**Finding the pressure that gives MgAuSn (half-Heusler) a chosen lattice parameter a**

At which pressure does the lattice parameter a of MgAuSn (half-Heusler) come to 6.30 Å, within 0.01 Å? We answer this with PET-MAD-S 1.6 calculations in UPET. Only the following settings can be computed: 0, 1.5, 3, 4.5 and 6 GPa.

The first run is at 0 GPa. It gives 6.44 Å.

The value so far is too high. We know that pressure usually shortens the lattice parameters. The next setting is therefore 3 GPa. It gives 6.36 Å.

The value moved toward the target but fell short of it. We go further, to 4.5 GPa. The result is 6.32 Å.

The step helped, but not enough. We continue to 6 GPa. This gives 6.29 Å.

This matches the target of 6.30 Å within the tolerance. The search ends after four runs.